**Searching crystals that contain nickel for a wanted maximum zone-centre phonon frequency without LO shift**

Here we search among 14 crystals that contain nickel for one with a maximum zone-centre phonon frequency without LO shift of 277 cm⁻¹, within 8 cm⁻¹. Each candidate is calculated in turn with PET-OMat-S in UPET. For every candidate we already know the mean atomic mass, given in the following table.

| candidate | mean atomic mass (u) |
|---|---|
| CoNi4Cu5 (P-6m2) | 61.1 |
| NiPdSi (P6_3/mmc) | 64.4 |
| Ni3Pd (P-6m2) | 70.6 |
| Li2InNi (F-43m) | 46.8 |
| VFeNi3Pt3 (P-4m2) | 108.5 |
| Ni3Pt3Sn2 (P-4m2) | 124.8 |
| HfNi3Si3Ge (Pm) | 63.9 |
| Hf3Co4Ni2Si6 (Fmmm) | 70.5 |
| NiIrGe (Pmn2_1) | 107.8 |
| NbCo2Ni (Pmm2) | 67.4 |
| Co2Ni2Si7Ge (Fmm2) | 42.0 |
| Co2NiRuSi8 (R3m) | 41.9 |
| NiPdPtSi6 (Imm2) | 58.7 |
| Al8CoNi5Cu2 (Cmmm) | 43.5 |

Earlier results for crystals that contain nickel show that those with a higher mean atomic mass mostly have a lower maximum zone-centre phonon frequency without LO shift, and we use this to guide the choice.

1. Starting with NiIrGe, we get 258 cm⁻¹.
2. The result is below the target, so we pick a crystal with a lower mean atomic mass. Ni3Pd, at 70.6 u, gives 277 cm⁻¹.

So this is the crystal in question, and no further candidates need to be checked.